**Picking one of the crystals of space group R-3m by its density**

To find which of 8 crystals of space group R-3m had a density of 4.566 g/cm³ (tolerance 0.200 g/cm³), I calculated the density candidate by candidate using GPAW with PBEsol.

For every candidate the mean atomic mass was already available, as listed below.

| candidate | mean atomic mass (u) |
|---|---|
| KNa4LiSb2 | 48 |
| CsPt2Se3 | 127 |
| LiHg | 104 |
| RbKSn2O3 | 59 |
| MnTe | 91 |
| AlRe3 | 146 |
| ZnAg | 87 |
| NbVC2 | 42 |

For crystals of space group R-3m, a higher mean atomic mass had mostly gone with a higher density in earlier results. I chose candidates with that in mind.

I started with CsPt2Se3, which gave 7.500 g/cm³. That was too high, so I took a crystal with a lower mean atomic mass next: LiHg, with a mean atomic mass of 104 u. It gave 8.854 g/cm³. The step to LiHg led away from the target, against expectation, so the mean atomic mass did not tell the whole story. The search continued. Since the value was too high, I went for RbKSn2O3, with a lower mean atomic mass of 59 u. It came out at 4.442 g/cm³. The result was within the tolerance, so the search among the crystals ended here after three runs.